Using GPAW 26.7.0 with HSE06@PBE, I determine at which biaxial strain in the (110) plane the band gap of Ga2InP3 (I-4m2) is 1.861 eV, to within 0.020 eV. All structures used here had first been relaxed with PBEsol. The protocol allows runs at 0, +0.75, +1.5 and +2.25 % and at no other settings.

I start at +2.25 %. The result is 1.759 eV. I began at the extreme setting of the range. That result fell short of the target, which leaves only the settings on one side. With +0.75 % I get 1.962 eV. A straight line through the last two runs reaches the target at about +1.50 %. The nearest available setting is +1.5 %, which gives 1.861 eV. This is within the tolerance, so I stop here.

The following table records each of the runs above, in the order in which they were made.

| strain (%) | band gap (eV) |
|---|---|
| 2.25 | 1.759 |
| 0.75 | 1.962 |
| 1.5 | 1.861 |